There are 9 crystals that contain tin. We need one with a mean nearest-neighbour distance of 2.700 Å within 0.030 Å. Each candidate is run separately with WC in SIESTA.

For every candidate, the mean atomic mass is known in advance. It is given below.

```
candidate  structure  mean atomic mass (u)
Co3SnC         Pm-3m                  61.5
GeSnO4        Pmn2_1                  42.6
Ca2NbSnO6       I4/m                  38.8
Ge3SnPb2       I-4m2                 125.2
Ni2AgSn        F-43m                  86.0
Cu2AgSn      Heusler                  88.4
Sn2SeO3         R-3m                  60.7
SnPb3Se4        Pmm2                 132.0
CdSnSb2        I-42d                 118.7
```

The choice follows a trend seen in earlier results. For crystals that contain tin, those with a higher mean atomic mass mostly have a larger mean nearest-neighbour distance.

First candidate: Ca2NbSnO6. Its mean nearest-neighbour distance is 2.100 Å. Too low, so we look for a higher mean atomic mass. Ni2AgSn has 86.0 u. It gives 2.659 Å. A linear estimate puts the target at about 89.5 u in mean atomic mass. The nearest candidate left is Cu2AgSn, with 88.4 u. Result: 2.714 Å. This crystal fits the target 2.700 Å. The search ends here, after three runs.